To find the share of Ge replaced by Si at which the mean nearest-neighbour distance of Ni2PdPtGe4 (Pm) comes to 2.397 Å within 0.003 Å, we ran PBEsol calculations in SIESTA. Calculations could be set up at 0, 25, 50, 75 and 100 % and at no other settings.

The search began at 25 %. The result was 2.373 Å. Because the value was too low and one run gave no direction, we made a second run at 0 %. It came out at 2.398 Å. That result met the target of 2.397 Å, and no further runs were made. Interpolated between the runs, exactly 2.397 Å would be reached at about 1.0 %.